Crystals of space group P4/mmm selected by their entropy at 298 K

Among 15 crystals of space group P4/mmm, we search for one whose entropy at 298 K equals 20.59 J/(K·mol of atoms) to within 1.00 J/(K·mol of atoms). Each candidate is calculated in turn with PBEsol in Quantum ESPRESSO. For each candidate, the table below lists the volume per atom obtained in earlier calculations.

```
candidate  volume per atom (Å³)
AuPd                     15.724
Al2CuIr                  13.112
NbAlRu2                  14.357
Mg2AgAu                  17.391
CaPbSe2                  26.970
SrAg                     28.316
BaSrF4                   17.685
AuPt                     15.942
ScInN2                   11.876
AlCuRh2                  12.811
CaLa                     37.057
Al2NiRu                  12.515
PdRu                     13.931
ZrTiN2                   10.687
TaW2Mo                   15.967
```

For crystals of space group P4/mmm, earlier results indicate that the entropy at 298 K is mostly higher where the volume per atom is larger. This relation helps in choosing which candidate to try.

We begin with BaSrF4, for which the calculation gives 29.96 J/(K·mol of atoms).

As the value is too high, the next candidate should have a smaller volume per atom. For ZrTiN2, with 10.687 Å³, the calculation gives 17.79 J/(K·mol of atoms).

The last two results, joined by a straight line, point to a volume per atom of about 12.297 Å³. We take Al2NiRu, whose volume per atom of 12.515 Å³ is closest, and obtain 24.57 J/(K·mol of atoms).

Drawing a straight line through the two most recent results, the target corresponds to a volume per atom of roughly 11.442 Å³. Of the candidates left, ScInN2 (11.876 Å³) is nearest, and its result is 20.63 J/(K·mol of atoms).

That crystal meets the target within the tolerance, so the search concludes here, having taken four runs.